We want the minimum direct gap of YZnGaO4 (R3m) to come to 2.191 eV, within 0.010 eV, and ask which biaxial strain in the (10-10) plane achieves this. The answer comes from PBE calculations in CP2K. We can carry out runs at -1.6, -0.8, 0, +0.8 and +1.6 % and at no other settings.

We begin at 0 % and obtain 2.343 eV.

Too high, then. One point says nothing about direction, so we add a run at +1.6 % and obtain 2.193 eV.

That is close enough to the target of 2.191 eV, so we stop.